This section follows a search for the pressure at which the mean nearest-neighbour distance of HfTa3C4 (Pm-3m) equals 2.2557 Å within 0.0010 Å, using PBE in GPAW. The calculations can only be run at the following settings: 0, 2.5, 5 and 7.5 GPa.

A first calculation at 0 GPa yields 2.2582 Å. Our current result is too high. We know from physics that pressure usually brings the atoms closer together. This points to 5 GPa as the next setting, and the calculation gives 2.2463 Å. Since the results at 0 GPa and 5 GPa bracket the target, we choose 2.5 GPa, which lies between them, and obtain 2.2521 Å. At this point the target of 2.2557 Å is bracketed by the neighbouring settings 0 GPa and 2.5 GPa, yet both results still miss the tolerance. The closest result belongs to 0 GPa, namely 2.2582 Å. If we join the two results by a straight line, it crosses the target at about 1.0 GPa.

For reference, the runs described in this section are gathered below, listed in the order in which they were performed.

| pressure (GPa) | mean nearest-neighbour distance (Å) |
|---|---|
| 0 | 2.2582 |
| 5 | 2.2463 |
| 2.5 | 2.2521 |